A search among crystals of four elements for a wanted value of band gap

The aim was to find, among 12 crystals of four elements, a crystal whose band gap is 2.37 eV to within 0.20 eV. Each candidate was calculated separately using PBEsol in VASP 6.6.1.

The candidates and their known mean atomic masses are as follows.

```
candidate            mean atomic mass (u)
K2PtC6N6 (P-31m)                     28.6
Bi4I3BrO4 (P4mm)                    113.4
InMoSbO6 (P2_12_12)                  47.6
LaRuAsO (P4/nmm)                     82.7
LaBiS2F (P4/nmm)                     86.2
La4AgAu3Sb8 (P-42m)                 139.3
BH8C2N (P-1)                          4.7
ZnAg2SnS4 (I-4)                      66.0
Ga2In2AsP3 (Cmm2)                    67.1
HgC2S2N2 (C2/m)                      45.2
Cu2ZnSnS4 (I-4)                      54.9
K8MgZn7F24 (P1)                      31.3
```

Earlier results for crystals of four elements show that those with a higher mean atomic mass mostly have a smaller band gap, and this is used to guide the choice of candidates. The first candidate is K8MgZn7F24, with a calculated band gap of 4.95 eV. That is too high, so the next candidate should have a higher mean atomic mass: LaRuAsO, at 82.7 u. It gave 0.00 eV. Draw a straight line through the last two points. It reaches the target at a mean atomic mass of roughly 58.1 u. Cu2ZnSnS4, at 54.9 u, is the closest match left. It gives 0.13 eV. The value is too low. Moving to a lower mean atomic mass, the next candidate was HgC2S2N2, with 45.2 u, and it gave 2.27 eV. That matches the target of 2.37 eV, so this crystal is the one looked for.